The question considered here is which biaxial strain in the (010) plane gives PbAs2S4 (Pnma) a mean nearest-neighbour distance of 2.422 Å, to within 0.001 Å. It is answered with PBE calculations carried out in GPAW 26.7.0. The set of settings at which calculations were possible is limited to -0.75, 0, +0.75 and +1.5 %.

The starting point is 0 %, for which the calculation returns 2.426 Å. As the value is too high and the direction of change is not yet known, a further calculation is performed at +1.5 %. It gives 2.418 Å. The last two results, joined by a straight line, indicate a setting of about +0.75 %. The next run uses the closest available value, +0.75 %, and gives 2.422 Å. This value meets the target of 2.422 Å within the tolerance, so no further runs are required.